Finding the biaxial strain in the (001) plane that gives GaCuTe2 (I-42d) a chosen density

The aim here is to find the biaxial strain in the (001) plane that gives GaCuTe2 (I-42d) a density of 5.64 g/cm³, within 0.01 g/cm³. All runs use PW91, in SIESTA 5.4.2. The calculations cover only the settings -1.6, -0.8, 0, +0.8 and +1.6 %.

The first run, at +0.8 %, gives 5.60 g/cm³. The result so far is too low. Since stretching a crystal usually lowers its density, the next setting is -0.8 %. It gives 5.68 g/cm³.

By a linear estimate from the last two runs, the target lies at about 0.00 %. The next run is at 0 %, the closest setting. It gives 5.64 g/cm³. This is within the tolerance. The search ends here.